**A target density among crystals of space group I4_1/amd**

We look for a crystal among 10 crystals of space group I4_1/amd whose density is 5.07 g/cm³, to within 0.20 g/cm³. Candidates are calculated one by one with SevenNet-0 in SevenNet 0.13.0. Each candidate's mean atomic mass is known in advance and appears in the table below.

```
candidate  mean atomic mass (u)
TaBiO4                     75.7
WB                         97.3
ZrSnO4                     45.7
NaLuO2                     57.5
SbO2                       51.3
MgZnO2                     30.4
SiO2                       20.0
ScPO4                      23.3
ZnHgF4                     57.0
NbBO4                      28.0
```

We rely on a trend seen in earlier results for crystals of space group I4_1/amd. Those with a higher mean atomic mass mostly have a higher density.

The first candidate is NaLuO2, whose density comes out at 7.37 g/cm³.

Since the result exceeds the target, the next choice is ZrSnO4, whose mean atomic mass of 45.7 u is lower. It yields 5.54 g/cm³.

The result lies above the target, so the search moves to a lower mean atomic mass. MgZnO2, at 30.4 u, gives 5.10 g/cm³.

The search therefore ends with this crystal.